# Which biaxial strain in the (10-10) plane gives NbN (WC type) the wanted volume per atom

Calculations with revTPSS in VASP determine at which biaxial strain in the (10-10) plane the volume per atom of NbN (WC type) reaches 10.663 Å³, to within 0.030 Å³. Calculations are available only at -3.6, -2.4, -1.2 and 0 %.

The first run, at 0 %, gives 10.833 Å³. The current value is too high, and stretching a crystal usually gives it more volume. This points to -1.2 % as the next setting. It gives 10.651 Å³. This is within the tolerance, so the search ends. Interpolating between the runs places exactly 10.663 Å³ at about -1.12 %.